The target is a bulk modulus of 149.7 GPa, within 3.0 GPa, among 10 crystals of space group Cmm2 that contain germanium. Each candidate is calculated separately with PBEsol in the unnamed plane-wave code.

The table lists the volume per atom of each candidate from earlier calculations.

```
candidate   volume per atom (Å³)
SiGe2SnO8                    9.7
SiGe2PbO8                   10.1
SiGeSn2O8                   10.3
HfSiGe2O8                    9.8
Si5GeSn2                    23.6
WSiGe2O8                     9.7
HfSiGeSnO8                  10.5
Hf2SiGeO8                   10.5
SiGePb2O8                   11.2
TiNbSiGe                    15.5
```

In earlier results for crystals of space group Cmm2 that contain germanium, volume per atom and bulk modulus mostly move in opposite directions, a larger volume per atom coming with lower values of bulk modulus. The next candidate is chosen accordingly.

Calculated first, SiGeSn2O8 gives 217.4 GPa. This is more than the target, which points toward a larger volume per atom. TiNbSiGe, with 15.5 Å³, gives 150.5 GPa. This crystal is the one looked for, found after two runs.